One by one, 14 crystals of three elements can be calculated with PBE+D4 in VASP 6.6.1. The question is which of them has a band gap of 1.456 eV, within 0.100 eV. From earlier calculations, the formation energy of each candidate is already known:

```
candidate  structure  formation energy (eV/atom)
RbLi2Sb      Heusler                      -0.376
Ba2CaN2       I4/mmm                      -0.400
Cd2BrCl3        P3m1                      -1.167
AlBiS3          P3m1                      -0.733
Ba4Te3Se       Pm-3m                      -1.836
InAgAu2         Pmm2                      -0.134
KLaBi         I4/mmm                      -0.461
Al5CuS8        F-43m                      -1.139
KAgCl2         P-3m1                      -1.201
Li2CuSb      Heusler                      -0.259
Ba2BeN2       I4/mmm                      -0.818
CaIn2Si2        P4mm                       0.074
MgHgS2          P3m1                      -0.863
Li2ZnAl        F-43m                      -0.205
```

Within crystals of three elements, earlier results link a higher formation energy to a smaller band gap in most cases. That link steers the choice.

The search starts with CaIn2Si2, whose band gap turns out to be 0.000 eV. The value falls short, which calls for a lower formation energy. Next comes AlBiS3, with -0.733 eV/atom, and it yields 1.526 eV. That is close enough to the target to end the search, after two runs, with this crystal.